Finding the biaxial strain in the (110) plane that gives Li2O (antifluorite) a chosen volume per atom

This section looks for the biaxial strain in the (110) plane that gives Li2O (antifluorite) a volume per atom of 8.46 Å³, allowing a tolerance of 0.02 Å³. The calculations were carried out with PBEsol in Quantum ESPRESSO 7.5. It should be said that runs could only be carried out at 0, +1.2, +2.4 and +3.6 %, and no intermediate settings were considered.

Starting at 0 % gives a value of 8.02 Å³. It is known that stretching a crystal usually gives it more volume. As the result up to this point was too low, this pointed towards +2.4 %, which gave 8.31 Å³. A linear estimate based on the last two runs gives about +3.6 %. The nearest available setting is +3.6 %, and there the result is 8.47 Å³. As this falls within the tolerance, no further runs were needed.